At which pressure does the lattice parameter c of SiGeP2 (P3m1) come to 8.053 Å, within 0.010 Å? We answer this with rVV10 runs in Quantum ESPRESSO. The only settings we can calculate are 0, 0.5, 1 and 2 GPa.

We start at 0 GPa and get 8.344 Å.

The current value is too high. Because pressure usually shortens the lattice parameters, the search continues with 1 GPa and gets 8.173 Å.

A straight line through the last two runs reaches the target at about 1.70 GPa. The nearest available setting is 2 GPa, and it gives 8.057 Å.

The result falls within the tolerance, and the search ends.